To find where the mean nearest-neighbour distance of ZrHf3O8 (C222) comes to 2.038 Å, within 0.002 Å, we vary the biaxial strain in the (010) plane and calculate each setting with PBEsol in VASP 6.6.1. We can compute the crystal only at -1, 0, +1 and +2 %.

At 0 %, the calculation returns 2.050 Å. The current value is too high. It is known that stretching a crystal usually moves its atoms apart, so the search shifts to -1 % and finds 2.037 Å. The value falls inside the tolerance around the target, which ends the search after two runs. To reach precisely 2.038 Å, interpolation between the runs suggests a setting of about -0.92 %.